FeAu7 (Fm-3m): strain along [110] under uniaxial stress required for a target transverse strain

At what strain along [110] under uniaxial stress does the transverse strain of FeAu7 (Fm-3m) come to -0.895 %, within 0.090 %? This is settled by calculations with PET-OMat-S in UPET. Runs could be performed at -2, -1, +1 and +2 % and at no other settings.

A first calculation at +1 % gives -0.463 %.

The result is too high, and because a crystal that is stretched in one direction usually shrinks across it, the search moves to +2 %, where the value is -0.906 %.

This lies within the tolerance, and the search ends after two runs.